This memo tracks a search: for SiO2 (rutile), what strain along [001] under uniaxial stress brings the minimum direct gap to 5.175 eV within 0.010 eV? Each run uses PBE in FLEUR MaX-R8.1. The geometries were taken as relaxed with PBEsol, a different method from the one used for these results. Keep in mind that the calculations can only be done at 0, +0.75, +1.5 and +2.25 %.

First up is 0 %, giving 5.376 eV. Run one was already at the end of the range, and the value was too high. That leaves one direction to go, so the next run used +1.5 %. Result: 5.181 eV. Close enough to the target of 5.175 eV, so we are done after two runs.